This search finds the strain along [0001] under uniaxial stress that gives Mg4MnO5 (R-3m) a transverse strain of -0.13 %, within 0.03 %. Each run is a PBE calculation in VASP. No setting other than -1.6, -0.8, +0.8 and +1.6 % can be run.

Starting at +1.6 %, the value is -0.28 %.

So far the result is too low. Because a crystal that is stretched in one direction usually shrinks across it, the search moves to +0.8 %. The result there is -0.14 %. The value falls within the tolerance, and no further runs are needed.